This search looks for the biaxial strain in the (100) plane at which the Fermi velocity of Ti3Nb (Imm2) comes to 2.769 ×10⁵ m/s, within 0.008 ×10⁵ m/s, using PBE in Quantum ESPRESSO. Only the settings -3, -2, -1 and 0 % are available for runs.

We start at −3 % and obtain 2.792 ×10⁵ m/s.

The first run uses a setting at the end of the available range and gives a value that is too high. Only settings on one side remain, so the next run uses −2 %, which gives 2.771 ×10⁵ m/s. The result matches the target of 2.769 ×10⁵ m/s within the tolerance, and the search stops after two runs.